Matching a desired band gap within crystals of space group P4mm

Which of 10 crystals of space group P4mm has a band gap of 4.873 eV, within 0.090 eV? Candidates are calculated one at a time with PBE0 in VASP. The crystal structures had been relaxed beforehand with a different method, LDA.

The mean atomic mass is available for all candidates and appears in the following table.

| candidate | mean atomic mass (u) |
|---|---|
| SnPbO3 | 75 |
| SrTiO3 | 37 |
| Cr2Ag6BrClO8 | 55 |
| PbZrO3 | 69 |
| PbTiO3 | 61 |
| BaTiO3 | 47 |
| CaTiO3 | 27 |
| Sr2HfTiO6 | 50 |
| Cr2Au6BrClO8 | 85 |
| Ba2HfTiO6 | 60 |

The choice of candidates is guided by earlier results for crystals of space group P4mm. In these, the band gap is mostly smaller when the mean atomic mass is higher.

For PbZrO3, the first candidate, the band gap is 3.857 eV. The result is below the target. A lower mean atomic mass is chosen next: Ba2HfTiO6, with 60 u, which gives 4.859 eV. The result agrees with the target of 4.873 eV within the tolerance. This crystal is the one looked for.